Our target is a change in volume per atom of -0.950 %, within 0.100 %, among 10 point defects in crystals that contain molybdenum. Candidates are calculated one at a time with PBE+D3(BJ) in VASP. The following table collects the distance to the site's neighbours for each candidate, as obtained in earlier calculations.

| candidate | crystal structure | defect | mean distance to neighbours (Å) |
|---|---|---|---|
| ReMoS4 | C2/m | P-doped, cell of 24 atoms | 2.4337 |
| VMoSe3S | P3m1 | 16.7% P, −1% biaxial strain in the (0001) plane | 2.2744 |
| WMoSe2S2 | P3m1 | 25% Cl | 2.5807 |
| WMoSeS3 | P3m1 | N-doped, cell of 36 atoms | 2.0220 |
| TiMoSe2S2 | P3m1 | I-doped, cell of 36 atoms | 2.7687 |
| TaMoSe4 | P-6m2 | Br-doped, cell of 24 atoms | 2.6750 |
| W3MoS8 | Pmm2 | P-doped, cell of 24 atoms | 2.4171 |
| MoPI | P6_3mc | 12.5% Se | 2.5482 |
| ReMo3S8 | Pmm2 | In-doped, cell of 24 atoms | 2.5413 |
| WMoSe4 | P-6m2 | P-doped, −1.6% biaxial strain in the (0001) plane, cell of 24 atoms | 2.3949 |

Earlier results for point defects in crystals that contain molybdenum show that those with a larger distance to the site's neighbours mostly have a larger change in volume per atom, and we use this to guide the choice among them.

We begin with P-doped WMoSe4, whose change in volume per atom comes out at -1.621 %. Being below the target, this calls for a candidate with a larger distance to the site's neighbours. P-doped ReMoS4, at 2.4337 Å, gives -0.718 %. The result exceeds the target, which points to a smaller distance to the site's neighbours. We therefore take P-doped W3MoS8 (2.4171 Å) and obtain -0.855 %. This meets the target of -0.950 % within the tolerance, so the search ends with this crystal.